Sought among 11 crystals that contain phosphorus: a minimum direct gap of 0.665 eV, within 0.090 eV. Candidates are calculated one at a time with WC in GPAW 26.7.0. Geometries come from a relaxation with r2SCAN.

Mean atomic mass, already known, for each candidate:

| candidate | structure | mean atomic mass (u) |
|---|---|---|
| MgGeP2 | I-42d | 39.7 |
| CaCdSn2P4 | I-4 | 64.2 |
| Al5AsP4 | Cm | 33.4 |
| AlIn2SbP2 | Imm2 | 73.4 |
| Ga2SbP | P-4m2 | 73.0 |
| MgSiP2 | I-42d | 28.6 |
| MgCdSn2P4 | I-4 | 62.3 |
| Al4As3P | Pmm2 | 45.5 |
| InPO4 | P3_121 | 35.0 |
| AlPS4 | I-4 | 31.0 |
| SrCdSn2P4 | I-4 | 70.2 |

Among crystals that contain phosphorus, those with a higher mean atomic mass have mostly had a smaller minimum direct gap in earlier results, which guides the search.

First candidate: MgGeP2, 1.334 eV.

The value is above the target, so the next candidate has a higher mean atomic mass. This is Al4As3P (45.5 u), which gives 1.297 eV.

Above the target, so a higher mean atomic mass is tried next. MgCdSn2P4, at 62.3 u, gives 0.793 eV.

Linear estimate for mean atomic mass: about 66.6 u. Next CaCdSn2P4, the nearest remaining at 64.2 u: 0.669 eV.

Close enough to 0.665 eV, so this is the crystal sought.